A target effective electron mass among crystals that contain silicon

Calculations with PBE in CP2K are used to find which of 14 crystals that contain silicon reaches an effective electron mass of 0.47 mₑ, within 0.01 mₑ. We go through the candidates one by one. A different method, PBEsol, was used to relax the structures first.

Before we begin, it helps to see what is known. Earlier calculations give the following band gaps for the candidates.

```
candidate      structure  band gap (eV)
SiSnC2              P3m1          1.354
Li8SiGeO8           Amm2          4.633
SiGeO4             F-43m          4.150
SiGeSn2O8             C2          2.789
Ag2SiSnCO7        P2_1/m          1.716
Hf2SiPbO8           P3m1          1.495
SiPbC2              P3m1          0.771
Ba6SiSnO10         I-42m          1.888
Si6GeC7              R3m          1.765
Mg4SiGe2SnO12         P1          0.526
Si2GeSn3N8            C2          1.117
HfTi2SiO8           Pmm2          1.674
BaSc2Si2O8           P-3          4.669
SiGeO4            Pmn2_1          2.761
```

We can make use of earlier results for crystals that contain silicon. In those, the band gap and the effective electron mass mostly rise together, so a larger band gap points to a larger effective electron mass.

We begin with Si6GeC7. Its effective electron mass comes out as 0.41 mₑ. Too low. To bring the value up, we move to a larger band gap. The next candidate is SiGeO4 (Pmn2_1) with 2.761 eV, and it gives 0.36 mₑ. With SiGeO4 (Pmn2_1) we moved away from the target, not toward it. The band gap is a guide, not a rule, so the search continues. We are below the target, so the next crystal should have a larger band gap. SiGeO4 (F-43m) fits, with 4.150 eV, and gives 0.48 mₑ. The result lies within the tolerance, so we have found the crystal we wanted after three runs.